Which of 13 crystals that contain cadmium has a formation energy of −1.198 eV/atom, within 0.060 eV/atom? The formation energy is calculated for one candidate at a time, with rev-vdW-DF2 in VASP 6.6.1. The candidates are listed below together with their known mean atomic mass.

| candidate | structure | mean atomic mass (u) |
|---|---|---|
| CdSiSbCl | P3m1 | 74 |
| CdSiCl6 | R3 | 44 |
| CdSe | rock salt | 96 |
| Cd8TeSe5S2 | Pm | 93 |
| CdBi2Sb2Te7 | P3m1 | 139 |
| Cd2SnTeSe2 | P3m1 | 105 |
| CdPb5S6 | Cmm2 | 112 |
| CdSnO2 | Aem2 | 66 |
| Li2MgCdF6 | P4/mmm | 26 |
| CdSnTeS | Pmn2_1 | 98 |
| Mg2CdCuO4 | P4mm | 36 |
| InCd | Cmmm | 114 |
| Ga2Cd2O5 | P-3m1 | 49 |

Among crystals that contain cadmium, a higher mean atomic mass has mostly been found together with a higher formation energy in earlier results, and the selection was guided accordingly.

Ga2Cd2O5 is calculated first. A formation energy of −1.504 eV/atom is obtained. The last value lies below the target. Moving to a higher mean atomic mass, CdSnO2 (66 u) is calculated, and −1.190 eV/atom is obtained. The target of −1.198 eV/atom is matched within the tolerance by this crystal, and the search was closed after two runs.